**Picking one of the crystals of space group F-43m that contain sulfur by its lattice parameter a**

Our candidates are 10 crystals of space group F-43m that contain sulfur. The goal is a lattice parameter a of 9.7830 Å, within 0.1000 Å. Each calculation uses PBE in CP2K and covers one crystal.

Each candidate comes with a known mean atomic mass, listed here:

```
candidate	mean atomic mass (u)
ZnSO4	26.9
CrFeNi4S8	42.8
InBSF4	33.4
NiPdRh4S8	59.5
MoTeS	85.2
CaSO4	22.7
MgZnAl4S8	32.4
NbTeS	84.2
HfTeS	112.7
NiCuRh4S8	56.5
```

We can lean on earlier results for crystals of space group F-43m that contain sulfur. In those, crystals with a higher mean atomic mass mostly had a larger lattice parameter a. The choice follows this trend.

The first candidate is CaSO4. Its lattice parameter a comes out as 8.5888 Å.

The result is too low. We move to a higher mean atomic mass and take NiCuRh4S8 (56.5 u). It gives 9.8438 Å.

So the search ends here, after two runs. This is the crystal we wanted.